### Crystals that contain vanadium: crystal with a given mean nearest-neighbour distance

Question: which of the 10 crystals that contain vanadium has a mean nearest-neighbour distance of 2.5123 Å, within 0.0400 Å? The mean nearest-neighbour distance is calculated with PBE+D3(BJ) in VASP, one candidate at a time. Each candidate, with its mean atomic mass, which is already known:

| candidate | mean atomic mass (u) |
|---|---|
| VSbAs2I2 (P-6m2) | 96 |
| VWSe2S2 (P-6m2) | 76 |
| VOF3 (Pnc2) | 25 |
| TiVTe4 (P2/m) | 102 |
| VAsF (P3m1) | 48 |
| VSnSe4 (P2/m) | 81 |
| V2Pt3Se9S (P3m1) | 95 |
| VAsO5 (P-1) | 29 |
| TiVMo2S8 (P-6m2) | 46 |
| VBiTe4 (P-6m2) | 128 |

Trend for crystals that contain vanadium from earlier results: higher mean atomic mass, mostly larger mean nearest-neighbour distance. The candidates are chosen accordingly.

First, VBiTe4. Result: 2.9286 Å. Too high. Next candidate, lower in mean atomic mass: V2Pt3Se9S (95 u), with 2.4996 Å. This meets the target of 2.5123 Å, so the search ends with this crystal.